## Adjusting the biaxial strain in the (10-10) plane to reach a target density in InPdSn2 (P-3m1)

At which biaxial strain in the (10-10) plane does the density of InPdSn2 (P-3m1) reach 8.042 g/cm³, within 0.020 g/cm³? To answer this I ran calculations with PBEsol in GPAW. Only the settings -2.4, -1.2, 0, +1.2 and +2.4 % can be run, and no values in between.

A first run at 0 % gave a value of 8.100 g/cm³. It is known that stretching a crystal usually lowers its density. As the value was too high, the next run used +1.2 %, and the result was 8.033 g/cm³. With this result the target is met within the tolerance, after two runs.